Target: a surface energy of 1.08 J/m² (within 0.05 J/m²) among 10 films that contain germanium. Candidates are calculated one at a time with LDA using SIESTA 5.4.2.

The following values of mean nearest-neighbour distance come from earlier calculations on the candidates.

| candidate | crystal structure | film | mean nearest-neighbour distance (Å) |
|---|---|---|---|
| NiGe(100) | Pnma | 10.6 Å | 2.33 |
| GeSnSe2(110) | Cmc2_1 | 12.5 Å | 2.64 |
| GeSnSb2(110) | I-42d | 8.6 Å | 2.83 |
| Li2ZnGe(110) | F-43m | 6.5 Å | 2.54 |
| AuGe2(311) | fluorite | 7.5 Å | 2.59 |
| MgGeO3(001) | Pnma | 7.4 Å | 1.90 |
| Cu2GeSe3(010) | Imm2 | 5.9 Å | 2.34 |
| GeSb2Te4(10-11) | R-3m | 3.7 Å | 2.89 |
| MgGeAs2(110) | I-42d | 10.6 Å | 2.45 |
| BeGeAs2(11-20) | R3m | 3.8 Å | 2.24 |

Earlier results for films that contain germanium show that those with a larger mean nearest-neighbour distance mostly have a lower surface energy. This trend guides the choice of candidates, and it applies only to films that contain germanium.

The first candidate is AuGe2(311), with a surface energy of 0.86 J/m². This is too low, so a crystal with a smaller mean nearest-neighbour distance is next: Li2ZnGe(110), with 2.54 Å. It gives 1.05 J/m². This crystal is the one sought, and the search ends after two runs.